The question here is at which share of In replaced by Sc the lattice parameter a of InN (zinc blende) reaches 4.888 Å, within 0.006 Å. We answer it with HSE06 calculations in the unnamed code. The available settings are 0, 25, 50, 75 and 100 %, and no others can be run.

We start at 25 % and get 4.952 Å. That is too high, and from one run we cannot tell which way to go, so the second run is at 0 %. It gives 4.981 Å.

The last two runs, joined by a straight line, point to about 80 %. So we take 75 %, the closest available setting, which gives 4.891 Å. With that, the result is inside the tolerance and no further runs are needed.